The aim is to find the biaxial strain in the (001) plane at which the density of ZrTi2Pb3O9 (P4mm) comes to 7.30 g/cm³, within 0.01 g/cm³. Calculations with PBE in VASP are used for this. Runs may be made at -0.75, 0, +0.75 and +1.5 %. No other settings are possible.

A first run is made at +0.75 %. It gives 7.41 g/cm³. This is too high. One run does not show which direction to take, so a second run is made at 0 %. It gives 7.34 g/cm³. From a straight line through the last two points, about -0.43 % is expected to meet the target. The nearest setting is -0.75 %, and it gives 7.30 g/cm³. This value meets the tolerance, and no further runs are needed.